Picking a crystal by its density from crystals that contain lutetium

Which of these 10 crystals that contain lutetium has a density of 8.863 g/cm³, within 0.200 g/cm³? We calculate the density for one candidate at a time, using PBE in the unnamed plane-wave code. Here is the mean atomic mass of each candidate, which is already known:

| candidate | structure | mean atomic mass (u) |
|---|---|---|
| Lu4Ti3O12 | R-3 | 54.50 |
| LuYTi2O6 | P4/mmm | 45.56 |
| LuSc3Al2Ga2O12 | R3 | 34.76 |
| K2LuAgCl6 | Fm-3m | 57.37 |
| Lu2YN3 | Immm | 80.14 |
| LuSe | rock salt | 126.97 |
| LuInO3 | R-3c | 67.56 |
| LuGa3O6 | R3 | 48.01 |
| CsLuTi2O6 | Amm2 | 49.96 |
| La2Lu2Y2O9 | P3m1 | 63.30 |

Earlier results for crystals that contain lutetium show that those with a higher mean atomic mass mostly have a higher density. We use this to guide our choice.

For LuGa3O6, the first one we try, the density is 7.266 g/cm³. To bring the value up, we go to a crystal with a higher mean atomic mass: LuInO3, at 67.56 u. This gives 7.844 g/cm³. Since the result is too low, the next candidate should have a higher mean atomic mass. We take Lu2YN3 (80.14 u) and get 9.559 g/cm³. This search ends without finding the crystal we wanted. According to the results so far and the rule we used to choose candidates, its mean atomic mass should lie between 67.56 u and 80.14 u. None of the untried candidates has a mean atomic mass in that range. Over all three runs, the closest result was the one for Lu2YN3, at 9.559 g/cm³.